# Determination of the pressure that yields a prescribed minimum direct gap in ScAuCl4 (C2/m)

The pressure at which the minimum direct gap of ScAuCl4 (C2/m) reaches 0.81 eV, within 0.01 eV, is sought here by calculations with PBEsol in GPAW. The calculations were carried out on structures that had already been relaxed with PBE+D3(BJ). The settings considered here are restricted to 0, 1.5, 3 and 6 GPa.

An initial run is made at 0 GPa and results in 1.10 eV. The first calculation used the setting at one end of the range and gave a value above the target. The search was accordingly restricted to the remaining side, where 3 GPa yielded 0.91 eV. From a straight line through the two most recent results, the target is expected at about 4.6 GPa. The run is made at 6 GPa, the nearest available setting, and gives 0.81 eV. The target is thus reached within the tolerance, and the search was completed after three runs.

The following table gathers every run reported here, in order of execution.

| pressure (GPa) | minimum direct gap (eV) |
|---|---|
| 0 | 1.10 |
| 3 | 0.91 |
| 6 | 0.81 |